**Tuning the density of ZrSiS (P4/nmm) by biaxial strain in the (001) plane**

At which biaxial strain in the (001) plane does the density of ZrSiS (P4/nmm) reach 4.949 g/cm³, within 0.007 g/cm³? Calculations with MACE-MPA-0 in MACE answer this. The runs are limited to -1, -0.5, 0, +0.5 and +1 %.

We start at +1 %. The result is 4.909 g/cm³. The value so far is too low. We know that stretching a crystal usually lowers its density. This points to +0.5 % as the next setting. It gives 4.946 g/cm³. The tolerance is met, so the search ends. It took two runs in total.